**Finding the share of Zr replaced by Sc that gives ZrRu (CsCl type) a chosen volume per atom**

For ZrRu (CsCl type), we search for the share of Zr replaced by Sc that gives a volume per atom of 15.821 Å³ within 0.050 Å³. The calculations use PET-OMAD-S in UPET. Calculations are possible at 0, 25, 50, 75 and 100 % and at no intermediate or further settings.

A first calculation at 75 % gives 16.033 Å³.
Since the result is too high and one run does not fix the direction, a second run follows at 100 %. It gives 15.838 Å³.
The value falls within the tolerance, and the search concludes here.